Target: a volume per atom of 21.29 Å³ for AlGaAsP (Pmm2), within 0.04 Å³, reached by adjusting the biaxial strain in the (001) plane. Each run is a PBEsol calculation in Quantum ESPRESSO 7.5. Calculations are possible at -3, -2, -1 and 0 % and at no other setting.

A first run at -3 % gives 20.78 Å³. The value so far is too low. Since stretching a crystal usually gives it more volume, -1 % was run next. It gave 21.26 Å³. The target is reached within the tolerance, and the search is stopped.